Target volume per atom: a search among crystals of space group Cmc2_1

Goal: find among 11 crystals of space group Cmc2_1 one with a volume per atom of 11.3 Å³ within 0.2 Å³. Candidates are calculated one after another using SevenNet-0+D3(BJ) in SevenNet 0.13.0.

Candidates and their known mean atomic mass:

\begin{tabular}{lr}
\hline
candidate & mean atomic mass (u) \\
\hline
Sc2ZrGeO7 & 33.25 \\
Sc2ZrSiO7 & 29.20 \\
Si2N2O & 20.04 \\
Li2GeO3 & 22.42 \\
Li4GeS3O & 23.62 \\
Li2SnO3 & 30.10 \\
Ba2InSbSe5 & 100.68 \\
MgZn2O3 & 33.84 \\
Li2SiO3 & 14.99 \\
MgZrTiO5 & 30.42 \\
Sc2ZrHfO7 & 42.87 \\
\hline
\end{tabular}

The search relies on earlier results for crystals of space group Cmc2_1. In these, the volume per atom is mostly larger where the mean atomic mass is higher.

Sc2ZrHfO7 is calculated first. It gives 12.9 Å³. The value is too high, so the search moves to a lower mean atomic mass. Sc2ZrGeO7 has 33.25 u, and its result is 11.9 Å³. Linear estimate: mean atomic mass about 27.48 u. Closest left: Sc2ZrSiO7, at 29.20 u. Value: 11.2 Å³. Sc2ZrSiO7 meets the target with 11.2 Å³. The search took three runs.